The task in this entry is to find, among 9 crystals of three elements, one whose density is 4.899 g/cm³ within 0.100 g/cm³. Each candidate is calculated separately with PBE in the unnamed plane-wave code.

For every candidate I already have the mean atomic mass, as the following table shows.

```
candidate	structure	mean atomic mass (u)
YTaO4	P2/c	55.64
ScInN2	P4/mmm	46.95
CaMnS2	I4_1/amd	39.78
Ti2CoSi	F-43m	45.69
Cu3Ag3Sn2	P4mm	93.96
VCo2Si	Heusler	49.22
AlCu2Ag	Cmmm	65.49
VAl2Ge	P4/mmm	44.38
ZnSnO3	R-3	46.42
```

For crystals of three elements, earlier results show that a higher density mostly comes with a higher mean atomic mass. This guides my choice among the candidates.

Beginning with ScInN2, I get 6.334 g/cm³. Since the result lies above the target, I choose a candidate with a lower mean atomic mass. It is CaMnS2 (39.78 u), and the result is 3.285 g/cm³. The linear estimate through the last two points is a mean atomic mass of 43.58 u. The nearest candidate still open is VAl2Ge, with 44.38 u. The result is 4.878 g/cm³. With this result the crystal matches the target, and I stop.